## Search among crystals that contain germanium for a given minimum optical phonon frequency

One candidate at a time, r2SCAN calculations in the unnamed code are used to find which of 15 crystals that contain germanium reaches a minimum optical phonon frequency of 49 cm⁻¹, to within 5 cm⁻¹. The table below lists the volume per atom for each candidate, as obtained in earlier calculations.

| candidate | structure | volume per atom (Å³) |
|---|---|---|
| Ge3Sb4 | P31c | 31.5 |
| BaGe2 | CdI2 type | 27.9 |
| VSiGe | P4/nmm | 13.5 |
| SiGe2PbO8 | Pmmm | 10.2 |
| Ge3P4 | P31c | 22.0 |
| Ge3Sn | P3m1 | 25.8 |
| HfRu2Ge | P4/mmm | 15.2 |
| GeSn4C3 | P-43m | 18.9 |
| RuSiGe | P4/nmm | 15.1 |
| Mg2SiGeN4 | Pc | 11.2 |
| Ag2GeTe3 | Cmc2_1 | 31.4 |
| Ru2Ge3 | I4/mmm | 14.5 |
| SiGe | R-3m | 21.4 |
| MgGeBi2 | I-42d | 34.4 |
| Sc2SiGeO7 | Cm | 12.0 |

The selection was guided by earlier results for crystals that contain germanium, according to which those with a larger volume per atom mostly have a lower minimum optical phonon frequency.

For MgGeBi2, taken first, the minimum optical phonon frequency is found to be 27 cm⁻¹. Too low. Next is Ag2GeTe3, whose volume per atom is smaller (31.4 Å³). Result: 22 cm⁻¹. Contrary to expectation, Ag2GeTe3 lies further from the target. So the volume per atom alone does not decide the outcome, and the search goes on. Since the result is too low, Ge3Sn follows, its volume per atom being smaller at 25.8 Å³. It gives 48 cm⁻¹. With this result the search ends, since this crystal is the one being looked for.